## Locating a wanted density among crystals of space group R32

The task in this entry is to find, among 17 crystals of space group R32, one whose density is 15.675 g/cm³ within 0.300 g/cm³. Each candidate is calculated separately with PBEsol in VASP. For every candidate I already have the mean atomic mass, as the following table shows.

```
candidate   mean atomic mass (u)
AlGaB2O6                    21.4
LaV2BiO6                    54.6
YSc2InO6                    39.0
BaHfTi2O6                   50.8
Ag3BO3                      54.6
Co2NiRh3                    80.9
AlFeO3                      26.2
CrGaO3                      33.9
BaAl2B2O7                   27.1
LaYAl2O6                    37.8
SrSc2SnO6                   39.2
BaSc2B2O7                   30.1
TaNb5C6                     59.8
KZn2BCl2O3                  33.3
TiAl2BiO6                   40.7
AlInO3                      38.0
PtRu2                      132.4
```

Earlier results for crystals of space group R32 show that those with a higher mean atomic mass mostly have a higher density, and I use this to guide the choice.

BaSc2B2O7 comes first and gives 2.849 g/cm³. Since the result lies below the target, I choose a candidate with a higher mean atomic mass. It is PtRu2 (132.4 u), and the result is 15.858 g/cm³. This crystal meets the target of 15.675 g/cm³, so the search ends here.